**Search among crystals that contain zinc for a wanted minimum direct gap**

The question was which of 14 crystals that contain zinc would give a minimum direct gap of 2.84 eV, with a tolerance of 0.09 eV. Candidates were calculated one after the other with PBE in GPAW 26.7.0.

Earlier calculations had given the formation energy for every candidate. The values were as follows.

```
candidate           formation energy (eV/atom)
Zn2SeS (Pmc2_1)                          -0.76
CaZnPI (R3m)                             -0.98
Mg5Zn2O7 (C2/m)                          -2.29
MgZnTe2 (Pmc2_1)                         -0.66
ZnCdSi2O6 (R3)                           -1.99
Sr2ZnP2 (Ibam)                           -0.95
MgZn5Cd2Se8 (P3m1)                       -0.74
MgZnO2 (P-4m2)                           -2.01
ZnSiO3 (Ibam)                            -2.17
ZnHgS2 (P3m1)                            -0.46
ZnHgPbTe3 (P3m1)                         -0.26
Li4Zn4AsP3 (P-43m)                       -0.55
ZnSe2 (Pa-3)                             -0.33
Na2ZnSe2 (P2_1/c)                        -0.94
```

We used a trend seen in earlier results for crystals that contain zinc: a higher formation energy mostly went with a smaller minimum direct gap.

1. We started with MgZnO2, which gave 1.90 eV.
2. The result was below the target, and we moved to a lower formation energy with Mg5Zn2O7 (-2.29 eV/atom), which gave 2.80 eV.

With this result close enough to 2.84 eV, the search among the crystals was complete.